We searched 12 crystals of space group P6_3/mmc for a crystal whose elastic constant C33 equals 1270.9 GPa to within 30.0 GPa, calculating one candidate at a time with PBE in the unnamed plane-wave code. Values of the volume per atom from earlier calculations are given for all candidates in the table that follows.

```
candidate  volume per atom (Å³)
KBa3Ru2O9                 17.03
TiMoN2                     9.91
GaInSe3                   25.89
Li2AuP                    15.55
Na2Se                     23.44
C                          5.71
WMoN2                     10.16
GaCuO2                    11.37
GaInO3                    11.97
La2Ge                     28.51
AlW3C2                    12.60
GaInS3                    21.83
```

Earlier results for crystals of space group P6_3/mmc had shown a tendency for those with a larger volume per atom to have a lower elastic constant C33, and the search made use of this. For KBa3Ru2O9, the first crystal calculated, the result was 51.3 GPa. The result was too low, so a crystal with a smaller volume per atom was chosen next: C, with a volume per atom of 5.71 Å³. It gave 1287.7 GPa. This crystal met the requirement, and the search ended after two runs.